We want the share of Ga replaced by Zn at which GaN (wurtzite) has a lattice parameter a of 3.214 Å. A deviation of up to 0.002 Å is acceptable. The calculations use MACE-MPA-0 in MACE. Only the settings 0, 5.56, 12.5 and 25 % are open to us.

The starting point is 25 %. There the value is 3.220 Å. The first run used an extreme setting. Its value is too high. Only settings on one side remain. The next run uses 12.5 %. It gives 3.219 Å.

The last step helped but fell short. Going on to 5.56 % gives 3.211 Å. 5.56 % and 12.5 % are neighbouring settings. The target of 3.214 Å lies between their results. Neither result is within the tolerance. The closest run is 5.56 %, at 3.211 Å. A straight line between the two results reaches the target at about 8.2 %.